# Finding the share of Ga replaced by Al that gives Ga3InO6 (Cm) a chosen lattice parameter b

PBE calculations in VASP are used to find the share of Ga replaced by Al at which the lattice parameter b of Ga3InO6 (Cm) equals 3.109 Å to within 0.005 Å. Runs are available at 0, 33.3, 66.7 and 100 % and at no other settings.

A first calculation at 0 % returns 3.177 Å. With the first run at a limit of the range and its value too high, the remaining choices all lie on one side. The run at 66.7 % yields 3.111 Å. The result is close enough to the target of 3.109 Å, and no further runs are needed.